Calculations with PBE+D3(BJ) in Quantum ESPRESSO 7.5 were run one candidate at a time to find which of 10 crystals that contain oxygen gives a density of 8.3 g/cm³ within 0.3 g/cm³.

The candidates and their known mean atomic mass were as follows.

| candidate | mean atomic mass (u) |
|---|---|
| BeSO4 (I-4) | 18 |
| InBiO2 (P4mm) | 89 |
| LiPO3 (R3m) | 17 |
| GaInO2 (P4mm) | 54 |
| Bi2O3 (Pccn) | 93 |
| ZnPb3O4 (P4mm) | 94 |
| Na2SnH6O6 (R-3) | 18 |
| In2CdSiO6 (P-6m2) | 47 |
| H2O (Cmc2_1) | 6 |
| MgIn2SiO6 (P-6m2) | 38 |

Earlier results for crystals that contain oxygen showed that those with a higher mean atomic mass mostly had a higher density. This trend was used to choose the next candidate. Run one was done for BeSO4 and gave 2.5 g/cm³. To bring the value up, a higher mean atomic mass was needed. InBiO2, at 89 u, was calculated and returned 8.2 g/cm³. The requirement was met, and no further crystals were examined.